### Adjusting shear strain between [100] and [001] to reach a chosen mean nearest-neighbour distance in TaAlO4 (Cmmm)

Target: a mean nearest-neighbour distance of 1.9261 Å for TaAlO4 (Cmmm), within 0.0020 Å. To get there, the shear strain between [100] and [001] is changed and each run is calculated in UPET 0.3.1 with PET-OMAD-S. We can set up runs at 0, +1.8, +3.6 and +5.4 % and at no other setting.

Run 1, at +5.4 %, yields 1.9146 Å. First run used the outermost setting, and the value was too low. That leaves settings on one side only. Next: +3.6 %, which gives 1.9229 Å. The last step went the right way but not far enough. Further on, at 0 %, the value is 1.9400 Å. The runs at 0 % and +3.6 % bracket the target. A run at +1.8 % in between gives 1.9314 Å. Neither +1.8 % nor +3.6 % comes within the tolerance, though 1.9261 Å lies between their results and no setting lies between them. Nearest: +3.6 %, with 1.9229 Å. Drawing a straight line between the results gives about +2.9 %.